**What biaxial strain in the (001) plane gives RbMnSb (P4/nmm) the band gap we want?**

The question here is which biaxial strain in the (001) plane brings the band gap of RbMnSb (P4/nmm) to 0.71 eV, within 0.01 eV. We answer it with PBEsol calculations in GPAW. Only -1.5, 0, +1.5 and +3 % are available as settings for the runs.

A first calculation at 0 % yields 0.64 eV. The value is below the target, and it is not yet clear which way the setting should change. At −1.5 % the result is 0.55 eV. Drawing a straight line through the last two results puts the target near +1.2 %. We take +1.5 %, the closest setting on offer, and get 0.71 eV. This is close enough to the target of 0.71 eV, and the search stops.